In this exercise we look for the biaxial strain in the (001) plane at which GaP (zinc blende) has a band gap of 1.91 eV, within 0.01 eV. The calculations are done with r2SCAN in GPAW. Runs are available only at -2.25, -1.5, -0.75 and 0 %, and no intermediate settings may be used.

We begin at -1.5 % and obtain 1.74 eV.

Because the value is too low and one point fixes no direction, we take a second point at 0 %, where we find 1.91 eV.

Since this is close enough to the target of 1.91 eV, no further runs are needed.